# The maximum zone-centre phonon frequency without LO shift of crystals of space group I4/mcm and the closest match to a target

Among 11 crystals of space group I4/mcm, which one reaches a maximum zone-centre phonon frequency without LO shift of 235 cm⁻¹ within 10 cm⁻¹? PBEsol calculations in VASP test one candidate at a time.

The table gives the volume per atom of the candidates, known from earlier calculations.

```
candidate,volume per atom (Å³)
In2Ir,19.662
Cs3MgCl5,33.965
Zr2Fe,17.960
In2Rh,19.549
InAu2,20.355
PdSi2,14.672
CoSn2,17.736
InP,20.114
Al5Ru,16.399
TlAgI2,31.877
CuBi2,23.322
```

For crystals of space group I4/mcm, earlier results link a larger volume per atom to a lower maximum zone-centre phonon frequency without LO shift in most cases. The choice of the next candidate follows this trend.

1. The calculation for In2Ir comes first and yields 203 cm⁻¹.
2. The value is too low. With a smaller volume per atom of 17.960 Å³, Zr2Fe is next and gives 254 cm⁻¹.
3. Since the value lies above the target, In2Rh is chosen next for its larger volume per atom of 19.549 Å³. It yields 230 cm⁻¹.

Its result meets the target of 235 cm⁻¹ within the tolerance, and the search among the crystals ends.